## Looking through crystals that contain oxygen for the right Young's modulus

Which of these 13 crystals that contain oxygen has a Young's modulus of 118.07 GPa, within 9.00 GPa? We calculate the Young's modulus one candidate at a time with SevenNet-l3i5 in SevenNet 0.13.0.

Here is the formation energy of every candidate, as found in earlier calculations.

```
candidate    structure  formation energy (eV/atom)
ZrSnPb2O6          R3m                      −1.916
ZrHfGeSnO8          Pm                      −2.486
NaLaTiO4          I4mm                      −2.959
BaSrCuO3          Pmmn                      −2.010
ZnCdCu2O4           Pm                      −0.753
Rb6AlInO6           Cm                      −1.632
Cs3Ta2NbO9       P-3m1                      −2.308
HgSiO3             R32                      −1.372
HfSiSn2O8         P2/m                      −2.263
Y6O              P-31m                      −0.994
NaInO           P4/mmm                      −0.894
ScSbO4             I-4                      −2.073
Sc3InSi4O14         C2                      −2.930
```

In earlier results for crystals that contain oxygen, those with a higher formation energy have tended to show a lower Young's modulus, and we use that to choose the next candidate. First up is ZrHfGeSnO8, with a Young's modulus of 237.73 GPa. The result is above the target, so the next pick has a higher formation energy. That is Rb6AlInO6, with −1.632 eV/atom, and it gives 24.17 GPa. Drawing a straight line through the two latest results, the target should sit at a formation energy of roughly −2.007 eV/atom. Among those left, BaSrCuO3 is nearest at −2.010 eV/atom. Its result is 115.41 GPa. That matches the target of 118.07 GPa, so this crystal is our answer and the search is done.